We search 9 crystals that contain oxygen for a Drude plasma energy of 3.2 eV, within 0.1 eV, calculating one candidate after another with r2SCAN as implemented in VASP 6.6.1.

Each candidate's volume per atom has been calculated before, and the values are gathered here.

\begin{tabular}{lr}
\hline
candidate & volume per atom (Å³) \\
\hline
Zr2Hf2O (P4/mmm) & 18.41 \\
LaO2 (I4/mmm) & 13.60 \\
Ba3ZnO (Pm-3m) & 32.48 \\
Ca3GaO (Pm-3m) & 21.91 \\
Ba3GaO (Pm-3m) & 31.96 \\
AlWCO (P3m1) & 11.67 \\
Ca3ZnO (Pm-3m) & 22.31 \\
VWCO (R3m) & 10.32 \\
CsO2 (I4/mmm) & 23.06 \\
\hline
\end{tabular}

The choice is guided by earlier results for crystals that contain oxygen: those whose volume per atom is larger mostly have a Drude plasma energy that is lower.

Starting with Ca3ZnO, the calculation gives 4.0 eV. That is too high, so we turn to a crystal with a larger volume per atom: Ba3GaO, whose volume per atom is 31.96 Å³. It gives 3.2 eV. This is the crystal we were looking for, so the search stops here.